**Finding the biaxial strain in the (100) plane that gives WMo3N4 (C2/m) a target mean nearest-neighbour distance**

To find the biaxial strain in the (100) plane at which WMo3N4 (C2/m) has a mean nearest-neighbour distance of 2.151 Å (within 0.001 Å), I ran a series of PBEsol calculations in VASP. Calculations can only be run at the following settings: -2.4, -1.2, 0, +1.2 and +2.4 %.

At +2.4 %, the calculation gives 2.167 Å. Because stretching a crystal usually moves its atoms apart, and the current value is too high, the appropriate next step is +1.2 %. The run there gives 2.163 Å. Drawing a straight line through the two most recent points puts the target near -2.4 %, so the next run is at -2.4 %, the closest setting available, and it yields 2.144 Å. Linearly, the target would be reached at about -1.1 %. The nearest setting available is -1.2 %, and it yields 2.151 Å. With the result inside the tolerance, the search stops at this point.